We searched 10 crystals that contain tantalum for a crystal whose maximum atomic spin moment equals 2.399 μB to within 0.080 μB, calculating one candidate at a time with rev-vdW-DF2 in VASP. Previously calculated values of the volume per atom for the candidates are summarised below.

| candidate | volume per atom (Å³) |
|---|---|
| TaCrSe4 (Pmn2_1) | 21.75 |
| TaCrTe4 (Pmn2_1) | 26.63 |
| TaCrTe4 (P-6m2) | 26.19 |
| TaFeTe4 (P2/m) | 25.70 |
| TaVO4 (P-4m2) | 10.01 |
| TaVW2S8 (Imm2) | 18.13 |
| TaFeS4 (P-6m2) | 17.71 |
| TaCrTe4 (P2/m) | 26.59 |
| TaNbCr2Se8 (Pm) | 21.54 |
| TaFeTe2S2 (P-6m2) | 20.85 |

The choice was guided by earlier results for crystals that contain tantalum, in which a larger volume per atom mostly went with a larger maximum atomic spin moment.

The search began with TaFeTe4, which gave 0.752 μB. As the last result was too low, the search moved to a larger volume per atom and took TaCrTe4 (Pmn2_1) (26.63 Å³), giving 2.683 μB. The result was too high, so a crystal with a smaller volume per atom was chosen next: TaCrTe4 (P-6m2), with a volume per atom of 26.19 Å³. It gave 2.351 μB. This crystal was therefore the one sought, and the search ended.